At what biaxial strain in its plane does the effective electron mass of MoTeSe (single layer) reach 0.593 mₑ, to within 0.004 mₑ? We answer this with calculations using PBEsol in GPAW 26.7.0. Calculations are possible at 0, +1.2, +2.4 and +3.6 %, but not at any setting in between.

The first run, at 0 %, gives 0.606 mₑ.

At the extreme setting the value is too high. With no setting further out to try, the search has to continue on the opposite side, and +1.2 % is the next candidate. Its result is 0.596 mₑ. This result is close enough to the target, so no further runs are needed.